# Solving for the biaxial strain in the (001) plane at which ZrTiO4 (Pmma) reaches a target mean nearest-neighbour distance

We seek the biaxial strain in the (001) plane at which ZrTiO4 (Pmma) has a mean nearest-neighbour distance of 1.9473 Å, within 0.0020 Å. The calculations use PBEsol in VASP 6.6.1. The available settings are -4.5, -3, -1.5 and 0 %. No others can be used.

The search begins at 0 %. This gives 1.9816 Å. The value so far is too high. We know that stretching a crystal usually moves its atoms apart. The next setting is therefore -3 %. It gives 1.9638 Å. The linear estimate from the last two runs is about -5.8 %. We run the nearest setting, -4.5 %. The result is 1.9476 Å. This is within the tolerance. The search ends.